# Finding the biaxial strain in the (10-10) plane that gives Si3N4 (P6_3/m) a chosen volume per atom

We want to find the biaxial strain in the (10-10) plane at which Si3N4 (P6_3/m) has a volume per atom of 10.194 Å³, with a tolerance of 0.030 Å³. To do this, we run PBEsol calculations in VASP 6.6.1 at several settings. The calculations can only be run at the following settings: -2, -1, 0, +1 and +2 %.

At 0 %, the starting point, the calculation yields 10.476 Å³.

The result so far is too high. Since stretching a crystal usually gives it more volume, the next setting should lie on the side that corrects this, so we ran -2 %, which gave 10.210 Å³.

This meets the target within the tolerance, and the search stops here. All together, two runs were made.